### Finding a crystal with a given shear modulus among crystals that contain oxygen

Among 13 crystals that contain oxygen, one with a shear modulus of 29 GPa to within 4 GPa was sought. Candidates were calculated one at a time with MACE-MPA-0 in MACE. From earlier calculations, the formation energy is already known for every candidate. These values are collected below.

| candidate | structure | formation energy (eV/atom) |
|---|---|---|
| Na6Te5O | P31m | −0.831 |
| AlGaO3 | R32 | −2.573 |
| HfTiS2O2 | Cmmm | −2.177 |
| TaNbAl2O8 | I-4 | −2.946 |
| K2NbBiO6 | R3 | −1.939 |
| ScCuSO | Pmm2 | −1.729 |
| ScGa2BiO6 | R3 | −2.192 |
| Ti6NO2 | P-31m | −1.712 |
| In4TeSeO4 | C2/m | −1.186 |
| ZrSi2GeO8 | Cmm2 | −2.582 |
| Rb2Y2S3O | Pm | −2.046 |
| BaSr2Ge3O9 | P4/mmm | −2.299 |
| BaSrTa2O6 | Amm2 | −2.811 |

Earlier results for crystals that contain oxygen show that those with a higher formation energy mostly have a lower shear modulus. This trend guided the choice of candidates.

First in line is BaSrTa2O6, yielding 54 GPa.

Too high. A crystal with a higher formation energy is chosen, AlGaO3 (−2.573 eV/atom), and gives 117 GPa.

This step, to AlGaO3, took the result away from the target despite the rule of thumb, and the formation energy is therefore not all that matters. As the value is above the target, In4TeSeO4 is chosen next for its higher formation energy of −1.186 eV/atom, and it gives 26 GPa.

The search thus ends with this crystal, which meets the target within the tolerance.